# Search for the biaxial strain in the (0001) plane that yields a specified volume per atom in Sc3Zn2AlO8 (R-3m)

For Sc3Zn2AlO8 (R-3m), the biaxial strain in the (0001) plane is sought at which a volume per atom of 11.565 Å³ is obtained, with a tolerance of 0.020 Å³. All runs were carried out with rigid-ion Morse in LAMMPS. Only the settings -1, 0, +1 and +2 % could be sampled in the runs.

The first calculation, at 0 %, gives 11.272 Å³. The last value was found to be too low. This points to the side of +1 %, because stretching a crystal usually gives it more volume, and a value of 11.414 Å³ was obtained with that setting. Assuming a linear dependence between the last two points, the target would be reached at about +2.1 %. At +2 %, the nearest setting available, 11.556 Å³ is obtained. Since the deviation from 11.565 Å³ is within the tolerance, this setting was accepted and the search was terminated after three runs.